### Locating a given band gap among crystals of three elements

To identify which of 13 crystals of three elements had a band gap of 0.49 eV within 0.10 eV, the candidates were calculated individually with MS1 in VASP 6.6.1. The calculations used structures that had previously been relaxed with HSE06.

Values of the mean atomic mass, already known for every candidate, are given in the table below.

| candidate | structure | mean atomic mass (u) |
|---|---|---|
| GaCuTe2 | I-42d | 97.1 |
| SiSn6O8 | F-43m | 57.9 |
| Mg3Hg2Se5 | I-4m2 | 86.9 |
| SiPb6O8 | F-43m | 93.3 |
| LuAlO3 | cubic perovskite | 50.0 |
| LaTaO4 | Pbca | 64.0 |
| Pb5Te3Se2 | R-3m | 157.7 |
| Mg2V2O7 | C2/m | 23.9 |
| LaAlO3 | cubic perovskite | 42.8 |
| LaCuO2 | R-3m | 58.6 |
| Al2AsP | Pmn2_1 | 40.0 |
| SiGe6O8 | F-43m | 39.5 |
| GaInO3 | P6_3/mmc | 46.5 |

Earlier results for crystals of three elements showed that those with a higher mean atomic mass mostly had a smaller band gap, and this guided the choice of candidates.

The first candidate was GaInO3, whose band gap came out as 2.06 eV.

As the value exceeded the target, the next candidate was GaCuTe2, whose mean atomic mass was higher at 97.1 u. The result was 0.45 eV.

This result identified the crystal that had been sought, after two runs.